# Screening crystals of space group Imm2 that contain germanium for a given mean nearest-neighbour distance

To find a mean nearest-neighbour distance of 2.5902 Å, within 0.0100 Å, among 13 crystals of space group Imm2 that contain germanium, I ran PBE calculations in VASP for one candidate after another. The mean atomic mass is already known for all candidates:

| candidate | mean atomic mass (u) |
|---|---|
| Si4GeSn | 50.61 |
| GeBi2Te2Se2 | 129.10 |
| Ge3TeSeS | 76.09 |
| Sc2GeTe2Se2 | 82.24 |
| SiGe2Sn3 | 88.25 |
| GeSb2Te2S2 | 90.78 |
| GeAs2Te2S2 | 77.40 |
| GeBi2Te2S2 | 115.70 |
| Si5Ge | 35.51 |
| Zn3Ge3P4Cl4 | 48.55 |
| CaZrSi2Ge2 | 55.46 |
| GePb8C | 174.22 |
| Pd3PtSiGe3 | 95.04 |

For crystals of space group Imm2 that contain germanium, previous results indicate that the mean atomic mass and the mean nearest-neighbour distance tend to rise together: where the mean atomic mass is higher, the mean nearest-neighbour distance is mostly larger as well. This informs the order of candidates. Starting with Sc2GeTe2Se2, the result is 2.7287 Å. The value is too high. Moving to a lower mean atomic mass, the next candidate was Zn3Ge3P4Cl4, with 48.55 u, and it gave 2.4179 Å. A linear estimate from the last two results points to a mean atomic mass near 67.23 u. The closest remaining candidate is Ge3TeSeS, at 76.09 u, which gives 2.6561 Å. Since the result is above the target, I chose a crystal with a lower mean atomic mass, namely CaZrSi2Ge2 (55.46 u), which gave 2.5918 Å. With this result, the crystal sought has been found, after four runs.